### Phonon-limited resistivity at 300 K of crystals of two elements: search for a target value

Which of 13 crystals of two elements has a phonon-limited resistivity at 300 K of 20.15 μΩ cm, within 2.00 μΩ cm? Candidates were calculated one at a time with PBEsol in the unnamed plane-wave code.

The candidates, with their Drude plasma energy from earlier calculations, were as follows.

```
candidate            Drude plasma energy (eV)
Al5Cu (Pmmm)                              9.8
Zr3In (I4/mmm)                            3.9
Cu3Pt (I4/mmm)                            6.4
AlNi (P4/mmm)                             7.2
NbP (WC type)                             2.3
NiSi2 (fluorite)                          5.5
YS (rock salt)                            7.0
ZrOs (CsCl type)                          5.2
Nb3W (Fm-3m)                              8.7
Nb2Pd (P4/nmm)                            4.9
NbRe (Cmme)                               6.8
LaGe2 (I4_1/amd)                          4.4
LaIr2 (cubic Laves)                       2.5
```

The choice was guided by earlier results for crystals of two elements, in which a higher Drude plasma energy mostly went with a lower phonon-limited resistivity at 300 K.

The first candidate was NiSi2, with a phonon-limited resistivity at 300 K of 11.08 μΩ cm.

Being too low, the result pointed to a lower Drude plasma energy. LaGe2 (4.4 eV) was calculated next and gave 36.21 μΩ cm.

Drawing a straight line through the last two results gave a Drude plasma energy of about 5.1 eV. ZrOs, at 5.2 eV, was closest among those left and gave 4.10 μΩ cm.

By a straight line through the last two points, the target lay at a Drude plasma energy of about 4.8 eV. Among the remaining candidates Nb2Pd was nearest (4.9 eV) and gave 21.41 μΩ cm.

Its result matched 20.15 μΩ cm within the tolerance, which made it the crystal looked for.